Among 9 crystals of space group P2_1/m, one with a band gap of 3.118 eV (within 0.200 eV) is sought. Candidates are calculated one after the other with HSE06@PBE in GPAW. The structures used were not relaxed with the present method but had been relaxed earlier with PBE.

For each candidate, the mean atomic mass is already available:

| candidate | mean atomic mass (u) |
|---|---|
| WMoO6 | 47.0 |
| LaLuO3 | 72.4 |
| CsGeI3 | 117.2 |
| Li4H3IO3 | 18.7 |
| Li4H3BrO3 | 14.4 |
| ZrSi2N4 | 29.1 |
| BSbO3 | 36.1 |
| MgSn2O3 | 51.6 |
| Li4H3ClO3 | 10.4 |

For crystals of space group P2_1/m, earlier results show that a higher mean atomic mass mostly goes with a smaller band gap. This was used to guide the choice. Li4H3ClO3 was calculated first and gives 6.406 eV. The value is too high. A candidate with a higher mean atomic mass, LaLuO3 at 72.4 u, was calculated next and yields 5.893 eV. As the result is above the target, CsGeI3 was chosen next for its higher mean atomic mass (117.2 u). This gives 3.137 eV. With the target of 3.118 eV matched within tolerance, the search ends at this crystal after three runs.